Which of 12 crystals of space group Pmmn has a formation energy of −1.1915 eV/atom, within 0.0600 eV/atom? Candidates are calculated one at a time with PBE in VASP. Each candidate's mean nearest-neighbour distance, as obtained in earlier calculations, is given here.

```
candidate	mean nearest-neighbour distance (Å)
GePbTeS	2.91
IrRu	2.69
HfVN2	2.14
Ni3Pd	2.51
NiGe	2.38
NbNi2Ge	2.50
ZnPbTeS	2.70
Ta2O5	1.92
NiPd	2.55
Sc4GaInN6	2.21
ZrVN2	2.14
CoNiIr2Ru4	2.62
```

Among crystals of space group Pmmn, earlier results show that a larger mean nearest-neighbour distance mostly goes with a higher formation energy. This guides the choice of candidates.

First, NbNi2Ge is calculated. Its formation energy is −0.3236 eV/atom. This is too high, so the next candidate has a smaller mean nearest-neighbour distance: HfVN2, with 2.14 Å. It gives −1.3231 eV/atom. The linear estimate from the last two results is a mean nearest-neighbour distance of about 2.19 Å. The closest candidate left is Sc4GaInN6, at 2.21 Å, which gives −1.1700 eV/atom. The crystal therefore meets the target −1.1915 eV/atom, which completes the search.